Target: a volume per atom of 9.874 Å³ ± 0.006 Å³ for MgAlHC (P4/mmm). Runs with PBEsol in VASP 6.6.1 vary the strain along [110] under uniaxial stress until the target is met. Runs are possible only at -1.5, -0.75, 0, +0.75 and +1.5 %.

At +1.5 %, the first result is 9.932 Å³. The value so far is too high. Since stretching a crystal usually gives it more volume, the next run uses 0 %. It gives 9.873 Å³. This lies within the tolerance, so the search ends after two runs.